We look for the share of P replaced by As at which B2PN (R3m) has a lattice parameter a of 2.933 Å. A result within 0.005 Å of this counts as a match. All runs use GFN1-xTB in tblite 0.8.0. We cannot choose any setting we like here. The only ones we can run are 0, 25, 50, 75 and 100 %.

The first run, at 100 %, gives 3.032 Å. With 75 %, the next run gives 3.010 Å. We chose this setting because the first run, made at one end of the range, gave a value that was too high, which leaves only the settings on one side. That step helped, but the target is still ahead. We continue in the same direction to 50 %, which gives 2.987 Å.

We are closer now, though not yet there. Continuing the same way to 25 % gives 2.963 Å. The value moved toward the target without reaching it. The next run goes further, to 0 %, and gives 2.936 Å. Because this is within the tolerance, the search is finished after five runs.